Biaxial strain in the (001) plane and the minimum direct gap of CaCu2O4 (I4_1/a)

The target was a minimum direct gap of 1.047 eV, within 0.007 eV, for CaCu2O4 (I4_1/a), to be reached by choosing the biaxial strain in the (001) plane. The calculations were done with r2SCAN in VASP 6.6.1. No runs were possible at settings other than -4.5, -3, -1.5 and 0 %.

The starting point was 0 %, where the value came out as 0.943 eV. Starting from an extreme setting gave a value that was too low. With every remaining setting on one side, -1.5 % was tried next, and the result was 0.985 eV. The direction was right, but the target was not yet reached, so -4.5 % came next and gave 1.060 eV. The runs at -4.5 % and -1.5 % bracketed the target. A run at -3 %, between the two, gave 1.025 eV. Between the adjacent settings -4.5 % and -3 %, the result passed through 1.047 eV without either value landing within the tolerance. The recorded best was -4.5 %, with 1.060 eV. On a straight line between the two results, the target would be reached at about -3.9 %.